Finding the strain along [010] under uniaxial stress at which ScTaO4 (Cmmm) reaches a target maximum zone-centre phonon frequency without LO shift

Exercise: at which strain along [010] under uniaxial stress does the maximum zone-centre phonon frequency without LO shift of ScTaO4 (Cmmm) reach 804.38 cm⁻¹, within 1.00 cm⁻¹? Calculations with PBEsol in VASP answer this. The search is restricted to -2, -1, 0, +1 and +2 %, since no other settings can be run.

Run 1, at 0 %, gives 812.74 cm⁻¹. One run above the target fixes no direction, so a second is made at +1 %, giving 808.67 cm⁻¹. The last two runs, joined by a straight line, meet the target at about +2.1 %. At +2 %, the nearest setting, the result is 805.01 cm⁻¹. Close enough to 804.38 cm⁻¹, within the tolerance. Done.